### Screening crystals that contain germanium for a target formation energy

Calculations with r2SCAN in the unnamed plane-wave code are used to identify which of 11 crystals that contain germanium has a formation energy of -0.7192 eV/atom, within 0.0900 eV/atom. The candidates are treated one at a time. The following table lists the volume per atom of the candidates, taken from earlier calculations.

```
candidate,volume per atom (Å³)
Ti3AlGe (Pm-3m),20.128
Mo5Ge3 (P6_3/mcm),15.206
W2Si3Ge (Amm2),13.818
Si3Ge3N8 (Pm),11.328
ScGa11Ge6O30 (P1),11.153
NiPt3SiGe3 (Pm),15.348
Ta2Si3Ge (Amm2),14.902
Ti2Mo2SiGe (P4mm),15.693
SiGe3Pb2 (P3m1),27.433
Si7Ge5 (P3m1),21.159
Si4GeSnO12 (C222),15.265
```

Among crystals that contain germanium, a larger volume per atom has mostly gone with a higher formation energy in earlier results, and the search makes use of this.

A first calculation for Si7Ge5 yields 0.0305 eV/atom. Since the value is too high, a candidate with a smaller volume per atom follows, namely Ti2Mo2SiGe with 15.693 Å³. The calculation gives -0.4835 eV/atom. A straight line through the last two results puts the target at a volume per atom of about 13.187 Å³. Of the remaining candidates, W2Si3Ge comes nearest (13.818 Å³), and it gives -0.1800 eV/atom. The result for W2Si3Ge does not follow the rule of thumb, as it moved away from the target. The volume per atom is therefore not all that matters, and the search is continued. As the value exceeds the target, the next candidate is chosen with a smaller volume per atom. This is ScGa11Ge6O30 (11.153 Å³), which yields -2.0319 eV/atom. A straight line through the last two results puts the target at a volume per atom of about 13.042 Å³. Si3Ge3N8 comes nearest among those left, at 11.328 Å³. It gives -0.7089 eV/atom. This identifies the crystal sought, after five runs.